The aim is to find, among 10 crystals of three elements, one with an effective hole mass of 0.6 mₑ to within 0.1 mₑ. Candidates are calculated one after another using LDA in VASP 6.6.1. The geometries come from an earlier relaxation with r2SCAN. Earlier calculations give the minimum direct gap of each candidate, as listed below.

| candidate | structure | minimum direct gap (eV) |
|---|---|---|
| GaAlN2 | P3m1 | 2.62 |
| ScInO3 | R-3 | 3.35 |
| LiGaSe2 | I-42d | 2.00 |
| Zn8Te7Se | Pmm2 | 0.84 |
| SrMgC4 | Cmmm | 2.64 |
| AlGa4As5 | R3m | 0.47 |
| TiSi3O8 | C2/m | 1.59 |
| Al4GeO8 | C2/m | 4.03 |
| CsTlCl3 | Fm-3m | 1.52 |
| ScInO3 | R32 | 3.07 |

Guided by earlier results for crystals of three elements, in which a larger minimum direct gap mostly came with a larger effective hole mass, the search picks its candidates accordingly. The search starts with SrMgC4, whose effective hole mass is found to be 1.3 mₑ. Since the result exceeds the target, the next candidate is LiGaSe2, with a smaller minimum direct gap of 2.00 eV. Its result is 0.4 mₑ. This is too low, so a crystal with a larger minimum direct gap comes next: GaAlN2, whose minimum direct gap is 2.62 eV. It gives 0.7 mₑ. That crystal meets the target of 0.6 mₑ, and the search stops here.